# How the minimum direct gap of LaB2ClO4 (P-1) depends on pressure: status of the search

I am looking for the pressure at which the minimum direct gap of LaB2ClO4 (P-1) comes to 5.01 eV (within 0.01 eV), using PBEsol in VASP. My runs are restricted to 0, 4, 8 and 12 GPa.

At 12 GPa I get 5.04 eV. Since the first value, taken at one end of the available settings, was too high, the remaining candidates all lie on a single side. Next comes 4 GPa, and it gives 4.89 eV. Between 4 GPa and 12 GPa the value must pass the target, so I calculated at 8 GPa next and got 5.01 eV. This meets the target within the tolerance, so I concluded the search after three runs.

The following table gathers the runs discussed above, listed in the sequence in which I performed them.

```
pressure (GPa)  minimum direct gap (eV)
12                                 5.04
4                                  4.89
8                                  5.01
```